Find one of 10 crystals of space group P6_3mc that contain oxygen whose band gap is 0.670 eV, within 0.100 eV. You compute the candidates one after another using LDA in CP2K.

Previous calculations supply the mean nearest-neighbour distance of all candidates, listed below.

```json
[
  {"candidate": "YAlCO", "mean nearest-neighbour distance (Å)": 1.9772},
  {"candidate": "CaHgSO", "mean nearest-neighbour distance (Å)": 2.2793},
  {"candidate": "CaAlAsO", "mean nearest-neighbour distance (Å)": 2.0575},
  {"candidate": "CaGaAsO", "mean nearest-neighbour distance (Å)": 2.1138},
  {"candidate": "TiGeO4", "mean nearest-neighbour distance (Å)": 1.7224},
  {"candidate": "MgZn2O3", "mean nearest-neighbour distance (Å)": 1.9579},
  {"candidate": "TiSnO4", "mean nearest-neighbour distance (Å)": 1.8014},
  {"candidate": "YInCO", "mean nearest-neighbour distance (Å)": 2.2001},
  {"candidate": "SnO2", "mean nearest-neighbour distance (Å)": 2.0807},
  {"candidate": "CaInAsO", "mean nearest-neighbour distance (Å)": 2.2745}
]
```

For crystals of space group P6_3mc that contain oxygen, previous calculations show that mean nearest-neighbour distance and band gap mostly move in opposite directions. A larger mean nearest-neighbour distance thus points to a smaller band gap, and we choose accordingly.

The search begins with YAlCO. The calculation yields a band gap of 1.323 eV. That is too high, so the next candidate has a larger mean nearest-neighbour distance: SnO2, with 2.0807 Å. It gives 1.355 eV. SnO2 goes against the rule of thumb and takes the value further from the target. Clearly the mean nearest-neighbour distance alone does not decide, and you carry on. Since the value exceeds the target, YInCO comes next, with a larger mean nearest-neighbour distance of 2.2001 Å. It gives 1.255 eV. To bring the value down, you take CaHgSO, with a larger mean nearest-neighbour distance (2.2793 Å), and obtain 0.691 eV. The value is close enough to 0.670 eV, so this crystal is the answer.